The aim is a mean nearest-neighbour distance of 1.9417 Å for CuO (P4_2/mmc), within 0.0008 Å, and the setting to vary is the biaxial strain in the (001) plane. Each run is an r2SCAN calculation in VASP. I can only run the calculation at -0.8, 0, +0.8 and +1.6 %, so I will restrict the search to these settings.

I begin at 0 %, which gives 1.9362 Å. The value so far is too low. Since stretching a crystal usually moves its atoms apart, I move to +1.6 %, which gives 1.9441 Å. The linear estimate from the last two runs is about +1.11 %. The nearest setting I can use is +0.8 %, and there I obtain 1.9400 Å. No available setting works here. The target of 1.9417 Å falls between the results of the neighbours +0.8 % and +1.6 %, and neither is within the tolerance. The closest is +0.8 % at 1.9400 Å. Interpolating linearly, I would expect the target at roughly +1.13 %.